Calculations with PBEsol in the unnamed code were used to find the pressure that brings the density of Ba2LaRuO6 (P-1) to 7.319 g/cm³ within 0.030 g/cm³. The computed settings are restricted to 0, 4, 8 and 16 GPa.

The search starts at 0 GPa, with a result of 6.620 g/cm³. The result is too low. The side of the next step is fixed by the fact that pressure raises the density, and the run at 4 GPa gave 6.811 g/cm³. A linear estimate based on the last two runs gives about 14.6 GPa. Of the available settings, 16 GPa is closest. It yields 7.310 g/cm³. The result at 16 GPa, 7.310 g/cm³, lies within the tolerance, so the search ends after three runs.

Table of all runs, in order of execution:

| pressure (GPa) | density (g/cm³) |
|---|---|
| 0 | 6.620 |
| 4 | 6.811 |
| 16 | 7.310 |